To find which of 10 crystals that contain gallium reaches a minimum direct gap of 2.72 eV, to within 0.09 eV, the candidates go through LDA calculations in GPAW one at a time. Each candidate's formation energy has been calculated before. The values are as follows.

| candidate | structure | formation energy (eV/atom) |
|---|---|---|
| Ga3Sb2P | Imm2 | -0.191 |
| NaGaS2 | I-42d | -1.030 |
| Rb2GaInSe4 | I-42m | -0.925 |
| Al2Ga2As3P | Pm | -0.407 |
| GaCu2BS4 | I-42m | -0.571 |
| GaSe | P6_3mc | -0.550 |
| GaAs | zinc blende | -0.316 |
| Al3GaAs3P | Pm | -0.455 |
| GaCuTeSe | I2_12_12_1 | -0.336 |
| ZnGa2O4 | spinel | -2.120 |

The search is guided by earlier results for crystals that contain gallium, in which a higher formation energy usually came with a smaller minimum direct gap.

Calculated first, NaGaS2 yields a minimum direct gap of 2.54 eV. The value is below the target, so the next choice is ZnGa2O4, with a lower formation energy of -2.120 eV/atom, and it gives 2.76 eV. ZnGa2O4 gives 2.76 eV, close enough to 2.72 eV, and the search is complete after two runs.